Target: a film height of 5.851 Å ± 0.006 Å for TaInPCl (single layer). Parameter varied: biaxial strain in its plane. Method: PBE, GPAW. Only the settings -1.5, 0, +1.5 and +3 % are available for the calculations.

Starting at 0 %, the calculation yields 5.927 Å. The value exceeds the target, and one run does not show which way to go, so −1.5 % is tried next. It gives 5.965 Å.

Drawing a straight line through the two latest results puts the target near +3.0 %, so the next run is at +3 %. It gives 5.851 Å. This meets the target of 5.851 Å: at +3 % the result is 5.851 Å, after three runs in all.